Among 8 crystals of space group R-3m, one with a transverse speed of sound of 1.628 km/s, within 0.050 km/s, is sought. Each candidate gets a separate PET-OMAD-S calculation in UPET 0.3.1. The mean atomic mass is already known for every candidate:

\begin{tabular}{lr}
\hline
candidate & mean atomic mass (u) \\
\hline
MgHfAs2 & 88.16 \\
MgHfP2 & 66.19 \\
Pd & 106.42 \\
RbScSe2 & 72.09 \\
Mg4TlSb & 70.56 \\
B6Sb & 26.66 \\
MgHfSb2 & 111.58 \\
Cu5Pt3 & 112.87 \\
\hline
\end{tabular}

Within crystals of space group R-3m, earlier results indicate that the transverse speed of sound is mostly lower where the mean atomic mass is higher. This guides which candidate comes next.

1. Candidate one is Mg4TlSb, at 2.367 km/s.
2. The value exceeds the target, which points to a higher mean atomic mass. MgHfAs2, with 88.16 u, gives 2.375 km/s.
3. The value of MgHfAs2 went the wrong way, so the mean atomic mass does not settle the result on its own. The search continues. A higher mean atomic mass should lower the result, so Pd (106.42 u) follows and gives 1.627 km/s.

This crystal fits the target, and no further candidates are needed.